# Selecting among crystals that contain indium by shear modulus

Among 9 crystals that contain indium, the one with a shear modulus of 10.28 GPa, within 1.00 GPa, was sought by calculating one candidate after another with MACE-MPA-0 in MACE.

The following table gathers the formation energy of the candidates, taken from earlier calculations.

```
candidate            formation energy (eV/atom)
YTaNbInO8 (P2)                            -2.88
Ga2InAsP2 (P3m1)                          -0.32
InAgSb2 (P-6m2)                            0.06
Lu2In3Co (P6_3/mmc)                       -0.23
ThInIr (P-62m)                            -0.76
Ti4In2CO (P-3m1)                          -1.04
In5SbP4 (I-4)                             -0.20
AlInCu2O4 (P3m1)                          -1.41
Al4InSbAs4 (Imm2)                         -0.35
```

For crystals that contain indium, previous results indicate that the shear modulus is mostly lower when the formation energy is higher, and the search made use of this.

For Ti4In2CO, the first candidate, the calculated shear modulus is 64.26 GPa. Being too high, the result leads to InAgSb2, a candidate with a higher formation energy of 0.06 eV/atom. Its calculation gives 8.46 GPa. A linear estimate from the two latest results places the target near a formation energy of 0.02 eV/atom, so In5SbP4, whose formation energy of -0.20 eV/atom is the closest among those remaining, is next. It gives 25.32 GPa. No untried candidate lies in the range where the search now points. The results so far, read together with the guiding rule, indicate a formation energy between -0.20 eV/atom and 0.06 eV/atom for the wanted crystal, and every candidate not yet computed lies outside it. The search therefore concludes here, with InAgSb2 at 8.46 GPa as the closest result.